## Li2TaNbO6 (R-3): finding the pressure that gives a chosen minimum direct gap

We seek the pressure at which the minimum direct gap of Li2TaNbO6 (R-3) comes to 3.024 eV, within 0.008 eV. Each run is a calculation with PBE in Quantum ESPRESSO. The settings open to calculation are 0, 3, 6, 9 and 12 GPa.

The first run, at 0 GPa, gives 2.978 eV. The opening run sat at one end of the range of settings. Its value is too low. This leaves only the settings on one side. The search continues with 3 GPa, which yields 3.019 eV. This meets the target of 3.024 eV within the tolerance. The search stops after two runs.